Selecting from crystals that contain oxygen by effective electron mass

The aim was to find, among 8 crystals that contain oxygen, a crystal with an effective electron mass of 0.777 mₑ within 0.020 mₑ. Calculations used WC in Elk, one candidate after another. The crystal structures had been relaxed beforehand with r2SCAN. For each candidate, the band gap is known from earlier calculations, as shown in the following table.

<table>
<tr><th>candidate</th><th>structure</th><th>band gap (eV)</th></tr>
<tr><td>Sr3PbO4</td><td>Pm-3m</td><td>1.521</td></tr>
<tr><td>BaTiO3</td><td>cubic perovskite</td><td>1.762</td></tr>
<tr><td>AlInO3</td><td>R-3</td><td>2.589</td></tr>
<tr><td>SnPbO3</td><td>cubic perovskite</td><td>1.342</td></tr>
<tr><td>ZrO2</td><td>fluorite</td><td>3.299</td></tr>
<tr><td>SrTiO3</td><td>cubic perovskite</td><td>1.809</td></tr>
<tr><td>PbZrO3</td><td>cubic perovskite</td><td>2.297</td></tr>
<tr><td>HfO2</td><td>fluorite</td><td>3.699</td></tr>
</table>

Earlier results for crystals that contain oxygen show that those with a larger band gap mostly have a larger effective electron mass. We used this to guide the choice. For Sr3PbO4, the first candidate, the effective electron mass is 0.320 mₑ. The value is too low. The next candidate, ZrO2, has a larger band gap of 3.299 eV and gives 0.784 mₑ. This crystal meets the target of 0.777 mₑ, and the search ends.